### Search over pressure for a target lattice parameter c of MgCdTe2 (P3m1)

For MgCdTe2 (P3m1), the pressure is sought at which the lattice parameter c equals 7.3694 Å to within 0.0200 Å. The runs were made in SIESTA 5.4.2 with optB88-vdW. Runs are possible at 0, 2, 4 and 8 GPa and at no other settings.

A first run was made at 0 GPa, giving 7.5838 Å. With the value so far being too high, the search is moved towards 2 GPa, because pressure usually shortens the lattice parameters. This run gives 7.4573 Å.

A linear estimate from the last two runs places the target near 3.4 GPa. The closest available setting is 4 GPa, where 7.3683 Å was obtained. The result lies within the tolerance of the target, and no further runs are made. In total, three runs were required.